Objective: one of 13 crystals of the CsCl type with a Debye temperature of 182 K, to within 10 K. Method: PBEsol in Quantum ESPRESSO 7.5, one candidate per run. Previously calculated volumes per atom for all candidates are as follows.

```
candidate  volume per atom (Å³)
BeRh                      10.45
BeCu                       9.43
CsH                       25.79
VCr                       11.91
VW                        14.15
ScPt                      17.28
MgAg                      17.68
VMo                       13.96
SrTl                      32.34
LiPd                      12.70
RuGe                      13.49
CrW                       13.43
VMn                       11.41
```

The selection is guided by earlier results for crystals of the CsCl type: in these, the Debye temperature mostly falls as the volume per atom rises. Initial candidate: VMn, with 603 K. Since the result is too high, the next candidate has a larger volume per atom. SrTl, with 32.34 Å³, gives 160 K. The result is too low. Next is a crystal with a smaller volume per atom: MgAg, with 17.68 Å³. It gives 290 K. The next candidate, CsH, has a larger volume per atom of 25.79 Å³, chosen because the last result was too high. Its result is 183 K. This is the crystal that was sought, and the search ends.